# The volume per atom of GeO2 (rutile) as a function of the pressure

At which pressure does the volume per atom of GeO2 (rutile) come to 8.88 Å³, within 0.03 Å³? This question is answered here with PBEsol calculations in the unnamed plane-wave code. Only the settings 0, 5, 10 and 15 GPa were available for the runs.

The search begins at 0 GPa, where the result is 9.43 Å³. Physics gives a clear hint here: pressure lowers the volume per atom. With the value too high, the next setting to try was 5 GPa, and it produced 9.23 Å³. Drawing a straight line through the last two results, the target would be reached at about 13.8 GPa. The closest setting available is 15 GPa, and it gives 8.90 Å³. With 8.90 Å³ at 15 GPa, the target of 8.88 Å³ is met, and the search was completed in three runs.

The following table brings together each of these runs, listed in the order they were done.

| pressure (GPa) | volume per atom (Å³) |
|---|---|
| 0 | 9.43 |
| 5 | 9.23 |
| 15 | 8.90 |